The question here is which biaxial strain in the (001) plane gives Na2Re2AsP (P4mm) a density of states near the Fermi level of 0.54 states/eV per atom, within 0.01 states/eV per atom, and we settled it with PBE calculations in VASP 6.6.1. Calculations are available only at -1.5, 0, +1.5 and +3 %, so the answer is limited to these settings.

The first run, at +3 %, gives 0.59 states/eV per atom.

With the first run at an extreme setting giving too high a value, there was only one way to go, and +1.5 % was run next, giving 0.54 states/eV per atom.

With this the target of 0.54 states/eV per atom is met within the tolerance, and the search is complete.